At which share of N replaced by O does the density of states near the Fermi level of ZrNbN2 (Pmma) come to 0.370 states/eV per atom, within 0.004 states/eV per atom? I answered this with PBE calculations in CP2K. I took the crystal structures as relaxed with PBEsol and did not relax them again. The available settings are 0, 6.25, 12.5 and 25 %. No runs are possible between or beyond these values.

I started at 25 %, which gave 0.306 states/eV per atom. My first run used a setting at one end of the available range, and its value was already too low. That left only the settings on one side, so I ran 12.5 % next, which gave 0.358 states/eV per atom.

Closer, but not yet there. Going further, to 0 %, gave 0.395 states/eV per atom. The last two runs put the target at about 8.4 % on a straight line. At 6.25 %, the nearest available setting, I got 0.380 states/eV per atom. No setting met the tolerance. The target of 0.370 states/eV per atom lies between the results for 6.25 % and 12.5 %, which are neighbouring settings, but neither result is close enough. The closer of the two is 6.25 %, at 0.380 states/eV per atom. A straight line between the two results reaches the target at about 9.1 %.